Runs with PBE in VASP determine the share of Ge replaced by Si at which TiCoGe (P-62m) has a lattice parameter a of 6.182 Å, within 0.008 Å. Only the settings 0, 33.3, 66.7 and 100 % are available for this search.

The initial setting is 33.3 %, and the result is 6.113 Å.

This is below the target. One run does not show which way to move, so a second run follows at 100 %. It gives 6.024 Å.

The value moved away from the target. A run on the other side, at 0 %, gives 6.181 Å.

The value falls within the tolerance of the target, which ends the search.